Among 9 crystals of space group F-43m, the aim was to find one with a band gap of 0.618 eV, within 0.100 eV. Each candidate was calculated separately with LDA in CP2K 2026.2. Before these calculations, all structures had been relaxed with r2SCAN.

The table below gives the mean atomic mass of every candidate, which was known before the search.

```
candidate  mean atomic mass (u)
MgZnGa4O8                 35.47
MgSc4ZnO8                 28.39
Ga8SbP7                   56.02
LaMgNi4                   66.33
GeSn5N8                   55.59
NaYCo4O8                  33.97
MgZnAl4O8                 23.26
MgZnIn4O8                 48.35
Ga8Sb7P                   90.07
```

Earlier results showed a trend for crystals of space group F-43m: those with a higher mean atomic mass mostly had a smaller band gap. This guided which candidate was tried.

For the first candidate, MgZnGa4O8, the band gap was 2.752 eV. Since the result was above the target, I moved to a higher mean atomic mass and took LaMgNi4 (66.33 u). This gave 0.000 eV. A linear estimate from the last two results placed the target at a mean atomic mass of about 59.40 u. The nearest candidate left was Ga8SbP7 (56.02 u), which gave 0.642 eV. This crystal was therefore the one sought, found after three runs.